## Search among crystals of space group P-4m2 that contain selenium for a crystal with a prescribed formation energy

Calculations with UPET 0.3.1 at the PET-MAD-S 1.6 level were carried out candidate by candidate to find which of 9 crystals of space group P-4m2 that contain selenium has a formation energy of -0.58 eV/atom within 0.09 eV/atom.

The mean atomic mass of each candidate, which was already known, is listed in the following table.

```
candidate   mean atomic mass (u)
Ca2CdSe2F2                 55.50
CdSnSe2                    97.27
MgCu2Se2                   61.87
Zn4Te3Se                   90.41
Ba2CdSe2F2                 83.29
Cd4TeSeS2                  90.04
Hg2SeS                    128.05
Sr2CdSe2F2                 69.08
ZnCdSe2                    83.93
```

The choice among the candidates is guided by earlier results for crystals of space group P-4m2 that contain selenium, in which a higher mean atomic mass mostly came with a higher formation energy.

A first calculation for Hg2SeS gives -0.24 eV/atom. The value lies above the target, and the next candidate, CdSnSe2, has a lower mean atomic mass of 97.27 u. It yields -0.39 eV/atom. On a linear estimate, the target should be met at a mean atomic mass near 58.28 u. Ca2CdSe2F2, with a mean atomic mass of 55.50 u, is the nearest of the remaining crystals and gives -2.67 eV/atom. A linear estimate from the last two results places the target near a mean atomic mass of 93.79 u. The closest remaining candidate is Zn4Te3Se, with 90.41 u. It gives -0.65 eV/atom. Since this lies within the tolerance, this crystal is the one that was looked for, and four runs were needed in all.